Biaxial strain in the (010) plane required for a given in-plane stress of Si3Ge2SnN8 (Pm)

This search looks for the biaxial strain in the (010) plane that gives Si3Ge2SnN8 (Pm) an in-plane stress of 9.5 GPa, allowing 1.0 GPa. All runs are done in the unnamed plane-wave code with r2SCAN. The available settings are restricted to -2.4, -1.2, +1.2 and +2.4 %.

Starting point: −2.4 %, with a result of −9.8 GPa. With the result too low, the search turns to the side indicated by physics: more stretching needs more tensile stress. Accordingly, +1.2 % is run next and returns 4.9 GPa. The last two runs define a straight line that meets the target at about +2.3 %. At +2.4 %, the nearest setting available, the result is 9.6 GPa. With this result inside the tolerance of the target, the search is complete.